Tuning the electron affinity of SrCaSbI (P4/mmm) by thickness of a film with (110) faces

For SrCaSbI (P4/mmm), the electron affinity depends on the thickness of a film with (110) faces. Using PBEsol in GPAW, we search for the thickness of a film with (110) faces that gives 3.126 eV, within 0.001 eV. Consider only 6.6, 9.9, 13.2 and 16.5 Å, since runs at any other setting are not possible here.

The first run, at 16.5 Å, gives 3.239 eV. At the outermost setting the value is too high. The remaining candidates all lie on one side, and the next is 13.2 Å. This run gives 3.233 eV. The change was in the right direction but insufficient. Continuing to 6.6 Å gives 3.123 eV. The target lies between the results at 6.6 Å and 13.2 Å. The next run is therefore at 9.9 Å, between them. It gives 3.126 eV. Since this agrees with the target 3.126 eV within the tolerance, the search stops here.

The following table lists each run in turn, from first to last.

| thickness (Å) | electron affinity (eV) |
|---|---|
| 16.5 | 3.239 |
| 13.2 | 3.233 |
| 6.6 | 3.123 |
| 9.9 | 3.126 |